This search goes through 11 crystals of space group P3m1 to find a minimum optical phonon frequency of 78.13 cm⁻¹, within 3.00 cm⁻¹. We calculate the minimum optical phonon frequency with revPBE in SIESTA for one crystal at a time. The table below lists the mean atomic mass of each candidate, which is already known:

```
candidate  mean atomic mass (u)
MgSnN2                       43
InAgPCl                      72
LiCrAsBr                     53
ZnSnN2                       53
Al3P2N                       26
YAlN2                        36
GaBSb2                       81
LiCrAsI                      65
ZnGeN2                       42
MgZnS2                       38
CdZnS2                       60
```

Earlier results for crystals of space group P3m1 guide the search. In these crystals, the minimum optical phonon frequency is mostly lower when the mean atomic mass is higher.

We begin with MgSnN2 and obtain 130.26 cm⁻¹. This is too high, so the next candidate has a higher mean atomic mass: LiCrAsI, with 65 u. It gives 79.80 cm⁻¹. The crystal thus fulfils the condition, and the search ends after two runs.